Here the aim is to find, among 16 crystals that contain selenium, one with a Debye temperature of 185 K, within 5 K. The calculations use rev-vdW-DF2 in VASP and cover one candidate at a time. Below, the mean nearest-neighbour distance of each candidate is given. All values stem from earlier calculations.

| candidate | mean nearest-neighbour distance (Å) |
|---|---|
| GeSe (rock salt) | 2.82 |
| Sn2TeSe (P4/mmm) | 3.11 |
| Pb2TeSe (P4/mmm) | 3.18 |
| PbSe (rock salt) | 3.08 |
| CsLiSe (P4/nmm) | 2.98 |
| SiSe2 (I-42d) | 2.31 |
| Ge3Te2Se (P3m1) | 2.80 |
| GeSe (NiAs type) | 2.85 |
| SnSe (rock salt) | 3.01 |
| SnSe (NiAs type) | 3.03 |
| Cd2TeSe (P4/mmm) | 2.95 |
| WSe2 (Pa-3) | 2.55 |
| TiSe2 (Pa-3) | 2.59 |
| Pb4Te3Se (Pm-3m) | 3.22 |
| MgSe2 (Pa-3) | 2.52 |
| CdSe (rock salt) | 2.85 |

The choice is guided by earlier results. For crystals that contain selenium, those with a larger mean nearest-neighbour distance mostly show a lower Debye temperature. GeSe (NiAs type) is the first candidate. Its Debye temperature is 277 K. This lies above the target. A crystal with a larger mean nearest-neighbour distance is tried next: Pb4Te3Se, at 3.22 Å. The result is 183 K. That matches the target. No further crystal needs to be checked.